### Tuning the density of NbWMo2S8 (P3m1) through the strain along [1-100] under uniaxial stress

The aim of this part of the work was to locate the strain along [1-100] under uniaxial stress for which the density of NbWMo2S8 (P3m1) equals 5.89 g/cm³ within a tolerance of 0.01 g/cm³. The calculations were carried out with GFN1-xTB in tblite. Since runs are possible only at -0.75, 0, +0.75 and +1.5 %, the answer is restricted to these values.

We began at 0 %, where the calculation yields 5.85 g/cm³.

It is known that stretching a crystal usually lowers its density. As the current result was too low, this pointed to -0.75 % as the next setting, and the run there gave 5.88 g/cm³.

The result is thus within the tolerance, and the search concluded after two runs in total.